The aim is to find, among 9 crystals that contain gallium, a crystal whose effective electron mass is within 0.010 mₑ of 0.040 mₑ. Each candidate is calculated in turn with PBE+D4 in CP2K. From earlier calculations, the candidates have the following minimum direct gaps.

<table>
<tr><th>candidate</th><th>structure</th><th>minimum direct gap (eV)</th></tr>
<tr><td>Al2Ga2As3P</td><td>Cm</td><td>1.06</td></tr>
<tr><td>AlGa2As2P</td><td>Imm2</td><td>1.11</td></tr>
<tr><td>AlGa2Sb2P</td><td>I-4m2</td><td>0.55</td></tr>
<tr><td>Ga2SiO5</td><td>Pnma</td><td>3.29</td></tr>
<tr><td>AlGa7As7P</td><td>Cm</td><td>0.62</td></tr>
<tr><td>Al3GaInP5</td><td>Imm2</td><td>1.47</td></tr>
<tr><td>K4LiGaF8</td><td>C2/m</td><td>4.67</td></tr>
<tr><td>AlGaAg2O4</td><td>Pc</td><td>0.71</td></tr>
<tr><td>AlGa2SbAs2</td><td>I-4m2</td><td>0.32</td></tr>
</table>

Earlier results for crystals that contain gallium show that those with a larger minimum direct gap mostly have a larger effective electron mass, which guides the choice.

We start with AlGa2Sb2P, whose effective electron mass comes out as 0.180 mₑ. Too high. The next candidate has a smaller minimum direct gap: AlGa2SbAs2, at 0.32 eV, gives 0.034 mₑ. This result is within tolerance of the target, so this is the crystal sought.